Which of 10 sheets that contain iodine reaches an electron affinity of 4.266 eV, within 0.060 eV? To answer this, the electron affinity is computed with HSE06@PBE in GPAW for one candidate at a time. These calculations start from structures relaxed in a preceding step with r2SCAN+D3(BJ).

The following table gives the band gap of the candidates, taken from calculations made earlier.

```
candidate,form,band gap (eV)
HgI2,3 layers,2.31
BiSbS2I2,2 layers,2.33
Mg4I5Br3,2 layers,4.69
Cd2I3Cl,2 layers,2.96
SbI3,2 layers,2.73
CdI2,3 layers,3.14
LaI3,2 layers,4.92
BiSbI6,single layer,2.95
Mg3ICl5,single layer,6.15
ZnI2,2 layers,3.57
```

Earlier results for sheets that contain iodine indicate that a larger band gap mostly goes with a smaller electron affinity, and the workflow uses this to choose among the candidates.

The search starts with ZnI2, and the calculation gives 3.016 eV. Since the result lies below the target, a crystal with a smaller band gap is taken next: HgI2, at 2.31 eV, which gives 4.285 eV. With this value the crystal meets the requirement, and no further candidates need to be calculated.